**Finding a crystal with a target formation energy among crystals that contain zirconium**

Our question is which of 13 crystals that contain zirconium has a formation energy of −3.269 eV/atom, allowing a tolerance of 0.100 eV/atom. We calculate the formation energy with PBE in VASP 6.6.1, one candidate after another. We can draw on earlier calculations here, since they give the mean nearest-neighbour distance of every candidate. The table that follows summarizes them.

```
candidate           mean nearest-neighbour distance (Å)
CaSc2ZrO6 (R3)                                     2.09
ZrWPBr (Pmm2)                                      2.61
Ba3Zr2HfO9 (Cmmm)                                  2.28
PbZrO3 (P4mm)                                      2.15
Zr2TiGe (Heusler)                                  2.92
Zr3TiN2 (Amm2)                                     2.19
Zr10Al3As3 (P-62m)                                 2.79
Ba2Mg3ZrHfCo2 (Pm)                                 2.83
Ba2CaZr3O9 (Amm2)                                  2.20
ZrGeO4 (P4/nbm)                                    1.88
LiZr4AlC2 (P-6m2)                                  2.51
KYZr2O6 (P4/mmm)                                   2.22
Lu2Zr2O7 (Fd-3m)                                   2.13
```

For crystals that contain zirconium, earlier results suggest that a larger mean nearest-neighbour distance usually goes together with a higher formation energy. This gives us a useful hint about which candidate to try next. We begin with Zr2TiGe, whose formation energy comes out as −0.201 eV/atom. Since the result is too high, the next candidate should have a smaller mean nearest-neighbour distance. Ba2CaZr3O9, at 2.20 Å, gives −3.251 eV/atom. With this result we have found the crystal we were after, and no further calculations are needed. In total, the search for −3.269 eV/atom took two runs.